## Target bulk modulus search in crystals of space group Pa-3

Which of 11 crystals of space group Pa-3 has a bulk modulus of 145.15 GPa, within 5.00 GPa? The bulk modulus is calculated with PET-OMAD-S in UPET 0.3.1, one candidate at a time. Known values of the volume per atom, from earlier calculations, for each candidate:

```
candidate  volume per atom (Å³)
ZnSe2                      20.2
OsTe2                      22.0
InAs                       25.6
RuSe2                      17.2
SnO2                       11.1
OsS2                       14.6
CuSe2                      18.4
PtAs2                      17.9
PtP2                       15.4
AlAs                       21.0
OsSe2                      17.4
```

The choice is guided by earlier results for crystals of space group Pa-3: where the volume per atom is larger, the bulk modulus is mostly lower. With ZnSe2 as the starting point, the result is 62.75 GPa. With the value too low, OsS2 is tried next for its smaller volume per atom of 14.6 Å³. Result: 197.43 GPa. Drawing a straight line through the last two points suggests a volume per atom of roughly 16.8 Å³, so RuSe2 (17.2 Å³) is next. It gives 144.02 GPa. That matches the target of 145.15 GPa, so this is the crystal the search was looking for. Total: three runs.